For NiPd (WC type), the goal is a density of 10.21 g/cm³ within 0.01 g/cm³, and MEAM calculations in LAMMPS 22 Jul 2025 are used to find the biaxial strain in the (10-10) plane that achieves it. Because the runs could be performed only at 0, +0.75, +1.5 and +2.25 %, the search for the wanted value is restricted to these settings.

The first run, at 0 %, gives 10.38 g/cm³.

The value so far was too high. Because stretching a crystal usually lowers its density, the next run used +0.75 %, which gave 10.29 g/cm³.

Drawing a straight line through the last two results places the target near +1.42 %. The run at +1.5 %, the nearest possible setting, gives 10.21 g/cm³.

This lies within the tolerance, so the search ends here.

The following table summarizes each of the runs described above, listed in the order they were made.

| strain (%) | density (g/cm³) |
|---|---|
| 0 | 10.38 |
| 0.75 | 10.29 |
| 1.5 | 10.21 |